# Mg2SeS (P-4m2): minimum direct gap controlled by strain along [100] under uniaxial stress

The target is a minimum direct gap of 2.779 eV for Mg2SeS (P-4m2), to within 0.007 eV. The setting varied is strain along [100] under uniaxial stress, and each run uses PBEsol+D3(BJ) in GPAW. Of all possible settings, only -3, -2, -1 and 0 % are covered by calculations.

The search begins at 0 %, with a result of 2.816 eV. Too high a value at the very first setting, which lies at one end of the range, leaves settings on one side only. Of these, −1 % is tried next and gives 2.776 eV.

The search is complete after two runs, since the result lies within the tolerance. An exact value of 2.779 eV corresponds, by interpolation, to about −0.92 %.